### Selecting one of the crystals of four elements by its band gap

Which of the 11 crystals of four elements has a band gap within 0.100 eV of 1.143 eV? I calculated the candidates in turn with PBEsol, using GPAW with local orbitals. The crystal structures had been relaxed with PBE before these calculations.

Below, the candidates are listed with their mean atomic mass, known in advance.

| candidate | mean atomic mass (u) |
|---|---|
| LiFeAs2O7 (C2) | 30 |
| Hf2Ta3WC6 (Cm) | 96 |
| GeSnPbC (P3m1) | 103 |
| KVCu2Se4 (Ama2) | 67 |
| CaCu3Sn4O12 (Im-3) | 45 |
| KAg2PS4 (I-42m) | 52 |
| MgTiCu2Te4 (I-4) | 89 |
| ScNbPb2O6 (Amm2) | 65 |
| MgZrB2O6 (R-3) | 23 |
| PtSnPbC (P3m1) | 133 |
| ZrSiGe2O8 (P-1) | 33 |

Earlier results for crystals of four elements show that those with a higher mean atomic mass mostly have a smaller band gap, and this is used to guide the choice of candidates.

For the first candidate, GeSnPbC, the band gap comes out as 0.000 eV.

That is too low, so the next candidate should have a lower mean atomic mass: KVCu2Se4, at 67 u. It gave 0.807 eV.

Draw a straight line through the last two points. It reaches the target at a mean atomic mass of roughly 52 u. KAg2PS4, at 52 u, is the closest match left. It gives 1.088 eV.

This crystal is therefore the one that was sought.